Among 9 crystals that contain calcium, I searched for one with a maximum zone-centre phonon frequency without LO shift of 327.29 cm⁻¹, to within 20.00 cm⁻¹, calculating candidates one by one with PBEsol in VASP 6.6.1. From earlier calculations I already have the volume per atom for every candidate, listed below.

```
candidate,structure,volume per atom (Å³)
CaMgAsI,Pmm2,35.7
BaCaZr2O6,Pmm2,14.4
CaCeSbO,P4/nmm,22.8
CaCdAsBr,P-6m2,29.9
SrCaHf2O6,P4/mmm,13.6
Ca3SeS2,P-3m1,23.4
CaS2,Immm,22.6
Ca2As,I4/mmm,26.4
CaAlSbO,P6_3mc,21.3
```

In earlier results for crystals that contain calcium, the volume per atom and the maximum zone-centre phonon frequency without LO shift mostly move in opposite directions, with a larger volume per atom usually meaning a lower maximum zone-centre phonon frequency without LO shift. This guides my choice.

1. I start with CaAlSbO, which gives 755.72 cm⁻¹.
2. That is too high, so I take a crystal with a larger volume per atom: CaMgAsI, with 35.7 Å³. It gives 336.02 cm⁻¹.

The result is close enough to 327.29 cm⁻¹, which makes this the crystal I was after.